The aim was a volume per atom of 27.0 Å³ for PbSe (rock salt), within 0.1 Å³, by adjusting the share of Pb replaced by Sn. All runs were PBEsol calculations in SIESTA. Bear in mind that the only settings available for runs are 0, 25, 50, 75 and 100 %.

At 75 %, the starting point, the result was 27.5 Å³. That is above the target. To see which way the value moves, a second run was needed, and at 25 % it gave 28.6 Å³.

Fitting a straight line to the last two runs points to about 98 %. The run at 100 %, as close to that as the settings allow, gave 27.0 Å³. That falls within the tolerance, so no further runs were needed.